Screening crystals of space group P-62m for a target elastic constant C12

This entry follows a search through 14 crystals of space group P-62m for an elastic constant C12 of 44 GPa, within 5 GPa. Each candidate is calculated in turn with PET-OMat-S, using UPET 0.3.1. The table below lists the volume per atom of each candidate, as found in earlier calculations.

| candidate | volume per atom (Å³) |
|---|---|
| Li6CoSn2 | 17.871 |
| Mn3Co3AsP2 | 11.912 |
| LiMg10Pb | 23.066 |
| PdWSi | 14.550 |
| ThCoPb | 22.272 |
| CoRhAs | 13.959 |
| CaMgCdS3 | 23.120 |
| Ti3Co3SiGe2 | 13.469 |
| VFeGe | 13.198 |
| Hf3As2S3 | 20.744 |
| K5AgS3 | 33.857 |
| La2Zn6Sn3 | 22.446 |
| TiNiSi | 13.174 |
| K5LiSe3 | 36.429 |

Since earlier results for crystals of space group P-62m show a larger volume per atom mostly going with a lower elastic constant C12, the search follows that pattern when choosing candidates.

Starting with Mn3Co3AsP2, we get 105 GPa. Too high. We move to a larger volume per atom and try PdWSi (14.550 Å³), which gives 152 GPa. That went the wrong way: PdWSi is further from the target, which shows that the volume per atom doesn't decide everything. We carry on. Since that is too high, we pick CaMgCdS3, whose volume per atom is larger at 23.120 Å³. Its result is 43 GPa. That fits, so the search stops with this crystal.